The task is to find the biaxial strain in the (0001) plane at which CdHgSeS (P3m1) has a volume per atom of 25.8 Å³. A result within 0.1 Å³ counts. We use PET-OMAD-S in UPET. We can only run the calculation at a fixed set of settings. These are -3, -2, -1 and 0 %.

We start at 0 %. The result is 26.7 Å³. We are too high at the moment. Recall that stretching a crystal usually gives it more volume. This points us to -1 %, which gives 26.4 Å³. Fit a straight line to the last two points. The target falls at roughly -3.0 %. So we run at -3 %, the nearest setting. We get 25.8 Å³. This is within the tolerance, and the search ends. In total we made three runs.